This search asks which of 14 crystals of space group P4/mmm reaches a transverse speed of sound of 3.60 km/s, within 0.10 km/s. We use PBEsol in the unnamed code and calculate one candidate at a time.

For each candidate we already know the mean atomic mass, as the following table shows.

```
candidate  mean atomic mass (u)
Ti3NbN4                    36.6
NbCo2Ru                    78.0
ZnCdSn2O4                  59.9
Cs2AuPCl6                  70.6
BaSrHf2O6                  67.8
Ba2ScSbO6                  53.7
Sr2NbAlO6                  39.1
TiFePb2O6                  61.4
Zr3HfN4                    63.5
Nb3AlCu2                   72.1
BaSrBiCl                  117.3
Mg2ZnCdO4                  36.3
Ti5Al4Cu                   41.1
Ti2CuRh                    65.5
```

Our choice was guided by earlier results for crystals of space group P4/mmm, which show that those with a higher mean atomic mass mostly have a lower transverse speed of sound. Our first choice is Zr3HfN4, with a calculated transverse speed of sound of 4.28 km/s. Since we are above the target, we look for a higher mean atomic mass. For NbCo2Ru it is 78.0 u, and the result is 3.63 km/s. The crystal NbCo2Ru meets the target with 3.63 km/s, after two runs.